## Searching crystals of three elements for a given minimum optical phonon frequency

Target: a minimum optical phonon frequency of 111 cm⁻¹, within 3 cm⁻¹. Candidates: 9 crystals of three elements. Each is calculated in turn with HSE06 in the unnamed plane-wave code. Each candidate's bulk modulus is already known from earlier calculations, as listed below.

| candidate | bulk modulus (GPa) |
|---|---|
| MgAs2O6 (C2/m) | 53 |
| SrAgGe3 (I4mm) | 62 |
| LuTaO4 (Cmc2_1) | 116 |
| NbAl5Ni2 (I4/mmm) | 146 |
| ZrHf3N4 (P4/mmm) | 283 |
| Rh2WMo (P4/mmm) | 318 |
| LaAlGa (P-6m2) | 68 |
| Zr3VC4 (Cmmm) | 254 |
| Al5InAs6 (C222) | 73 |

In earlier results for crystals of three elements, bulk modulus and minimum optical phonon frequency mostly rise together. A candidate with a higher bulk modulus is therefore expected to have a higher minimum optical phonon frequency. First: Zr3VC4. Result: 63 cm⁻¹. That is too low, so the next candidate has a higher bulk modulus: Rh2WMo, at 318 GPa. It gives 128 cm⁻¹. By a straight line through the two latest results, the target lies near a bulk modulus of 301 GPa. ZrHf3N4, at 283 GPa, is nearest and gives 111 cm⁻¹. That matches 111 cm⁻¹ within the tolerance. The search stops after three runs.